Which of 14 crystals that contain carbon has a band gap of 1.708 eV, within 0.100 eV? We answer this by calculating the band gap of one candidate after another with G0W0@PBE in VASP. The crystal structures had been relaxed with PBE before these calculations.

The mean atomic mass, known beforehand for all candidates, is given in the table below.

| candidate | mean atomic mass (u) |
|---|---|
| SiC (wurtzite) | 20.0 |
| BC2N (P222_1) | 12.2 |
| KCdCO3F (P-6m2) | 32.9 |
| HfC (P6_3mc) | 95.3 |
| SnC7 (P-43m) | 25.3 |
| Si3C5 (P-43m) | 18.0 |
| HfSi4C5 (P3m1) | 35.1 |
| TiSi5C6 (P3m1) | 21.7 |
| ZrSi5C6 (P3m1) | 25.3 |
| SiC (P-6m2) | 20.0 |
| ScInCdC2 (P-4m2) | 59.2 |
| HfSi5C6 (P3m1) | 32.6 |
| Si3GeC2S2O2 (P1) | 27.7 |
| Sc2GaInCd2C4 (I-42m) | 54.7 |

Among crystals that contain carbon, a higher mean atomic mass mostly goes with a smaller band gap, according to earlier results. The search uses this trend. We start with BC2N, which gives 3.538 eV. Being above the target, the result calls for a higher mean atomic mass. The next candidate, Sc2GaInCd2C4 at 54.7 u, gives 0.668 eV. A straight line through the two most recent results meets the target at a mean atomic mass near 39.3 u. The nearest remaining candidate, HfSi4C5 with 35.1 u, gives 1.741 eV. It is the crystal that was looked for, and the search ends here.